Calculations with MACE-MPA-0+D3(BJ) in MACE 0.3.16, done one candidate at a time, were used to find which of 10 crystals of space group Cm has a formation energy of -1.142 eV/atom, within 0.050 eV/atom. Each candidate already has a calculated mean nearest-neighbour distance from earlier work. These are the values:

```
candidate     mean nearest-neighbour distance (Å)
YAlGaN3                                      1.96
Li4Sn2S5O                                    2.24
Y2Sc3InN6                                    2.28
Al3Ga2InAs5P                                 2.43
ZnBe3Te2SeS                                  2.27
Bi5SbS9                                      2.75
HfIn2SiO7                                    1.84
GaAlN2                                       1.91
Zn5CdSe2S4                                   2.37
MgCd2HgS4                                    2.49
```

Previous results for crystals of space group Cm say that a larger mean nearest-neighbour distance mostly means a higher formation energy, at least within this group. The search relies on that.

The calculated formation energy of Bi5SbS9, the first candidate, is -0.462 eV/atom.

Since the value is too high, a smaller mean nearest-neighbour distance is needed. MgCd2HgS4, with 2.49 Å, gives -0.765 eV/atom.

A straight line through the last two results puts the target at a mean nearest-neighbour distance of about 2.17 Å. The closest remaining candidate is Li4Sn2S5O (2.24 Å), which gives -1.134 eV/atom.

This crystal meets the target within the tolerance. Total: three runs.